**Screening crystals of space group I4mm for a chosen basal-plane product of resistivity and mean free path**

The question is which of 13 crystals of space group I4mm has a basal-plane product of resistivity and mean free path of 16.58 ×10⁻¹⁶ Ω m². A tolerance of 0.50 ×10⁻¹⁶ Ω m² is allowed. Each candidate is calculated one at a time with PBEsol in the unnamed plane-wave code.

From earlier calculations we have the following volumes per atom.

```
candidate,volume per atom (Å³)
BaIn2AuGe,25.2
BaGa3Pt,21.3
SrZn3Ga,19.6
TaNbMoC3,10.7
HfNbVN3,10.4
TaNbVC3,10.4
SnP,21.7
ZrHfAlN3,10.7
Ti2NbC2N,10.1
TiNbVN3,9.5
BaCuGe3,20.5
WSiGe,14.1
TaWGe,15.9
```

We limit the rule to crystals of space group I4mm. For these, earlier results show that a larger volume per atom mostly means a larger basal-plane product of resistivity and mean free path. The next candidate is chosen accordingly. The first calculation is for TaNbVC3. It yields 6.84 ×10⁻¹⁶ Ω m². The result lies below the target. So we move to a larger volume per atom. TaWGe, with 15.9 Å³, gives 10.50 ×10⁻¹⁶ Ω m². A linear estimate asks for a volume per atom of about 25.0 Å³. Of the remaining crystals, BaIn2AuGe is nearest, with 25.2 Å³. This gives 16.78 ×10⁻¹⁶ Ω m². This crystal fits. The search is complete after three runs.